Which of 14 crystals of four elements reaches a band gap of 5.84 eV, within 0.20 eV? To answer this, the band gap is calculated with evGW0@r2SCAN in VASP, one candidate after another. The crystal structures used in these calculations had previously been relaxed with HSE06. The mean atomic mass of each candidate is already known and is listed in the table below.

| candidate | mean atomic mass (u) |
|---|---|
| Al4Sb2AsP (Cm) | 57.2 |
| Al2CuAsTe2 (I-4m2) | 74.6 |
| Ga4InSb4P (I-4) | 91.2 |
| Ti4Ni3PtGe4 (P-43m) | 71.1 |
| La2ScInO6 (C2/m) | 53.4 |
| BaSnPbO4 (Cmc2_1) | 75.3 |
| Ba2HfTiO6 (P4/mmm) | 59.7 |
| La2ScAlO6 (C2/m) | 44.6 |
| HfZn2SnO6 (R3) | 52.4 |
| SiGe2Sn3N8 (Cm) | 45.8 |
| InCuSi2O6 (R3) | 33.1 |
| BaSrSnO4 (Cmc2_1) | 58.2 |
| BaCaSnO4 (Cmc2_1) | 51.4 |
| La2TaNbS8 (C2) | 67.3 |

For crystals of four elements, earlier results indicate that a higher mean atomic mass mostly comes with a smaller band gap. This relation is used to direct the search. The first crystal calculated is Al4Sb2AsP, which gives 1.55 eV. Because the value is below the target, La2ScAlO6 is tried next, since its mean atomic mass of 44.6 u is lower. It returns 5.89 eV. This crystal is therefore the one that was sought, and the search ends here.